**Setting the density of MgTiGeO5 (Amm2) by biaxial strain in the (010) plane**

The target is a density of 4.17 g/cm³ for MgTiGeO5 (Amm2), within 0.01 g/cm³. To find the biaxial strain in the (010) plane that gives it, runs with rigid-ion Morse in LAMMPS were made. Runs are restricted to -1.2, 0, +1.2 and +2.4 %, and no intermediate settings can be computed.

A first run at -1.2 % results in 4.23 g/cm³.

So far the value is too high. Since stretching a crystal usually lowers its density, the next setting lies on the side that corrects this, and 0 % gives 4.17 g/cm³.

Since the result falls within the tolerance of the target, the search ends.